The aim of this search is a band gap of 0.773 eV within 0.090 eV among 10 crystals that contain aluminium. The band gap of each candidate was calculated individually with r2SCAN in the unnamed plane-wave code.

For reference, the candidates and their formation energy, known from earlier calculations, are:

| candidate | structure | formation energy (eV/atom) |
|---|---|---|
| BaZrAl2O6 | R32 | -3.1535 |
| AlInAu6 | P4/mmm | -0.1441 |
| Al4SbAs3 | Pm-3m | -0.1315 |
| Al6SbAsP4 | C222 | -0.6101 |
| AlInSbAs | P3m1 | -0.3467 |
| Al3Cu2Rh | P4/mmm | -0.5343 |
| Al4Sb3As | Pm-3m | 0.0149 |
| Al5Co2NiIr2 | P2/m | -0.7530 |
| ScAlIn2O6 | C2/m | -2.5954 |
| Sc4AlInN6 | Cmmm | -1.5906 |

Among crystals that contain aluminium, a higher formation energy has mostly gone with a smaller band gap in earlier results, and I chose candidates accordingly.

The band gap of ScAlIn2O6, the first candidate, is 2.205 eV. To bring the result down, I turned to Sc4AlInN6, which has a higher formation energy of -1.5906 eV/atom. Its result is 0.815 eV. That is within the tolerance of the target, and I stopped the search at this crystal.